Among 15 films that contain tin, we want one whose ionisation energy comes to 4.37 eV, within 0.10 eV. The calculations use HSE06@PBE in GPAW, one candidate at a time. Before these calculations, the crystal structures had been relaxed with a different method, PBE. Here is the band gap for each candidate, as found in earlier calculations:

| candidate | crystal structure | film | band gap (eV) |
|---|---|---|---|
| BaAg2SnSe4(001) | I222 | 8.6 Å | 1.83 |
| Cs2SnI6(111) | Fm-3m | 7.0 Å | 1.45 |
| GeSnO4(001) | P2_1/c | 5.1 Å | 2.65 |
| Mg3Zn2Sn3O8(100) | – | 8 Å, Sn at the surface | 2.08 |
| Na4SnS4(001) | P-42_1c | 3.5 Å | 3.12 |
| SnPb2S3(010) | P2_1/m | 8.4 Å | 1.92 |
| SnPbTe2(110) | P4/mmm | 19.4 Å | 0.98 |
| GeSnTeS(010) | Cm | 4.2 Å | 1.70 |
| SrSnSe2(11-20) | R-3m | 8.8 Å | 2.12 |
| Ge2SnTe2Se(11-20) | P3m1 | 8.4 Å | 1.08 |
| Mg2Zn3SnSe3S3(10-10) | P31m | 18.1 Å | 1.93 |
| MgSnO3(0001) | R-3 | 19.0 Å | 4.33 |
| SrSnO3(001) | Pnma | 8.7 Å | 2.60 |
| GeSnN2(010) | Ima2 | 3.9 Å | 1.85 |
| GeSnTeSe(11-20) | R3m | 8.5 Å | 1.16 |

We can use a trend seen in earlier results for films that contain tin. Those with a larger band gap mostly have a higher ionisation energy, which tells us where to look.

1. The first candidate is Mg3Zn2Sn3O8(100), which gives 4.95 eV.
2. Since the result is too high, the next candidate should have a smaller band gap. We take GeSnTeS(010) (1.70 eV) and get 5.26 eV.
3. Here the rule of thumb fails, since GeSnTeS(010) gives a value further from the target. The band gap is not all that matters, so we keep searching. We are above the target, which points to a smaller band gap. The next candidate is Ge2SnTe2Se(11-20), with a band gap of 1.08 eV, and it gives 5.01 eV.
4. Too high. So we look for a smaller band gap and choose SnPbTe2(110), at 0.98 eV. Its result is 4.40 eV.

We have found our crystal, so the search is finished.